Selecting from crystals of three elements by minimum direct gap

Target: minimum direct gap of 1.6 eV ± 0.1 eV among 13 crystals of three elements. Candidates are calculated one by one with LDA in FLEUR MaX-R8.1. The crystal structures had been relaxed with r2SCAN before these calculations. The table lists the mean atomic mass, known beforehand, for each candidate.

| candidate | mean atomic mass (u) |
|---|---|
| GaAl3As4 (P-43m) | 56.29 |
| CdSiP2 (I-42d) | 50.61 |
| CaLiBr3 (cubic perovskite) | 57.35 |
| KNbO3 (P4mm) | 36.00 |
| Sr2Br2O (Cmmm) | 70.21 |
| Lu2Si2O7 (Fd-3m) | 47.10 |
| CsCd4P3 (P4/mmm) | 84.43 |
| SrAg2Te2 (P-3m1) | 111.71 |
| AlInAs2 (P-4m2) | 72.91 |
| CdPbS2 (P-4m2) | 95.93 |
| BeCd3S4 (I-42m) | 59.31 |
| Pb2SeS (R-3m) | 131.36 |
| AlGa5N6 (R3) | 38.30 |

In earlier results for crystals of three elements, mean atomic mass and minimum direct gap mostly move in opposite directions: a higher mean atomic mass goes with a smaller minimum direct gap. The next candidate is chosen on that basis.

The search starts at GaAl3As4, which gives a minimum direct gap of 1.1 eV.

The result is too low. Moving to a lower mean atomic mass, Lu2Si2O7 at 47.10 u gives 5.2 eV.

Too high, so a crystal with a higher mean atomic mass is next: CdSiP2 (mean atomic mass 50.61 u). It gives 1.2 eV.

Outcome of the search: no match. By the guiding rule and the data, the wanted mean atomic mass lies between 47.10 u and 50.61 u, and no untried candidate has a value between these two. Runs made: three runs. Closest value: 1.2 eV, for CdSiP2.